The runs below search 8 crystals that contain rhodium for one with a density of 11.69 g/cm³, within 0.10 g/cm³. Candidates are taken in turn, and each is calculated with rSCAN in GPAW.

For every candidate, the mean atomic mass is known in advance and is listed in the following table.

\begin{tabular}{lrr}
\hline
candidate & structure & mean atomic mass (u) \\
\hline
AlRh & CsCl type & 65 \\
HfRhBi & half-Heusler & 163 \\
RhSn2 & fluorite & 113 \\
Cu2Rh & CdI2 type & 77 \\
Rh2Bi & antifluorite & 138 \\
CuRh2Sn & Heusler & 97 \\
Li4RhH4 & I4/m & 15 \\
HfRhP & half-Heusler & 104 \\
\hline
\end{tabular}

Since earlier results for crystals that contain rhodium show that those with a higher mean atomic mass mostly also have a higher density, the mean atomic mass served as a guide in choosing the next candidate.

1. A first calculation, for CuRh2Sn, returns 10.97 g/cm³.
2. The result is too low. A crystal with a higher mean atomic mass is chosen next, namely HfRhP, with 104 u, and the calculation gives 9.91 g/cm³.
3. With HfRhP, the result moved the wrong way despite the rule of thumb, so other factors besides the mean atomic mass play a part. The search is continued. To bring the value up, the search turns to Rh2Bi, which has a higher mean atomic mass of 138 u. Its result is 11.67 g/cm³.

This crystal is therefore the one the search was looking for, found after three runs.